This search uses PET-OMat-S in UPET to find out at which strain along [010] under uniaxial stress the transverse strain of WMo3N4 (P2/m) comes to 0.12 %, within 0.03 %. For this, the options are -1, -0.5, +0.5 and +1 %, with nothing outside that list.

At +0.5 %, the first result is -0.11 %. So far the result is too low, and a crystal that is stretched in one direction usually shrinks across it. That points to -0.5 %, and the run there gives 0.14 %. That is within tolerance of the target, so the search stops here after two runs.